One candidate at a time, the minimum direct gap is calculated with PBE in CP2K until one of 12 crystals that contain magnesium gives 3.616 eV within 0.200 eV. Known mean nearest-neighbour distance per candidate, taken from previous calculations:

```
candidate   structure  mean nearest-neighbour distance (Å)
SrMgHfTiO6      F-43m                                 2.14
MgPbSe2        I4/mcm                                 2.81
Mg3ZnSe2S2     I4/mmm                                 2.67
Mg3ZnSe4         Cmmm                                 2.71
Mg2ZrHfO6      P4/mmm                                 2.21
BaMgF4         P4/mmm                                 2.39
MgZn3SeS3         R3m                                 2.39
MgTiO3            R3c                                 1.90
MgSi2SnO7          C2                                 1.72
La2MgO4        I4/mmm                                 2.15
MgPb2Se2S       P-3m1                                 2.92
Mg2HfSiO6          R3                                 1.90
```

For crystals that contain magnesium, mean nearest-neighbour distance and minimum direct gap have mostly moved in opposite directions in earlier results: a larger mean nearest-neighbour distance, a smaller minimum direct gap. Candidates are picked accordingly.

The first candidate, La2MgO4, gives 2.566 eV. A smaller mean nearest-neighbour distance should raise the result. Candidate MgTiO3 (1.90 Å) gives 3.599 eV. This crystal is the one sought. Search complete.